### Finding the pressure that gives RuMo3 (P2_1/m) a chosen lattice parameter a

For RuMo3 (P2_1/m), we searched for the pressure at which the lattice parameter a equals 5.4320 Å to within 0.0030 Å, using r2SCAN as implemented in VASP. Only the settings 0, 3, 6 and 12 GPa are accessible in these calculations.

A first run at 12 GPa gives 5.3664 Å. Our value is too low. We know that pressure usually shortens the lattice parameters, so the next setting to try is 3 GPa, and it yields 5.4152 Å. Fitting a straight line to the last two points gives an estimate of about -0.1 GPa. The next run is at the nearest available setting, 0 GPa, and gives 5.4332 Å. This value is close enough to the target of 5.4320 Å, and no further runs are needed.

Each run mentioned in the text appears in the table below, arranged in the order of calculation.

```
pressure (GPa)   a (Å)
12              5.3664
3               5.4152
0               5.4332
```